Which pressure gives Kr (fcc) a volume per atom of 34.2 Å³, within 1.0 Å³? We answer this with PET-OMat-S+D3(BJ) calculations in UPET 0.3.1. Runs are available at 0, 2, 4, 6 and 8 GPa and at no other setting, so the answer must be one of these.

We begin at 2 GPa, which gives 39.0 Å³.

The last value is too high, and pressure lowers the volume per atom. So we step to 6 GPa, where the calculation returns 32.5 Å³.

Between 2 GPa and 6 GPa the value crosses the target, so 4 GPa comes next. It yields 34.9 Å³.

This is within the tolerance, so the search stops here.

If we interpolate between the runs, exactly 34.2 Å³ lies at about 4.58 GPa.